**Finding the strain along [111] under uniaxial stress that gives HgTe (zinc blende) the wanted density**

At which strain along [111] under uniaxial stress does the density of HgTe (zinc blende) reach 7.79 g/cm³, within 0.01 g/cm³? I answer this question with r2SCAN+rVV10 calculations in the unnamed code. For this question, I am limited to -1, 0, +1 and +2 %.

The first run, at -1 %, gives 7.87 g/cm³.

My result is too high at this point. Since stretching a crystal usually lowers its density, the next setting should be +1 %. It gives 7.81 g/cm³.

A linear estimate based on the last two runs gives about +1.7 %. Since +2 % is the nearest setting available, I run it and find 7.78 g/cm³.

With this I have reached 7.79 g/cm³ within the tolerance, after three runs in all.